Screening crystals of space group P3m1 that contain oxygen for a target band gap

Here the question is which crystal among 11 crystals of space group P3m1 that contain oxygen reaches a band gap of 4.357 eV, within 0.200 eV. We calculate the band gap candidate by candidate with revPBE in FLEUR. All calculations start from structures that were relaxed with PBE in a previous step. Below you find the mean atomic mass of each candidate, taken as known before the search starts.

```
candidate  mean atomic mass (u)
La2YScO6                     51
YScO3                        36
LuYO3                        62
Mg2ZnCdO4                    36
La2LuYO6                     64
MgZnO2                       30
GaCuO2                       41
La2YAlO6                     49
FeNiO2                       37
YTiO3                        37
LaYO3                        55
```

Earlier results for crystals of space group P3m1 that contain oxygen show that those with a higher mean atomic mass mostly have a larger band gap, and we use this to guide the choice of candidates.

The calculation for La2YScO6, our first candidate, yields 3.311 eV. Too low. A crystal with a higher mean atomic mass should bring us closer, so we try LaYO3 with 55 u, which gives 4.096 eV. The result lies below the target. Following the rule of thumb, we pick a crystal whose mean atomic mass is higher, namely LuYO3 (62 u), and obtain 4.273 eV. This is close enough: LuYO3 gives 4.273 eV, which meets the target of 4.357 eV. In all, we needed three runs.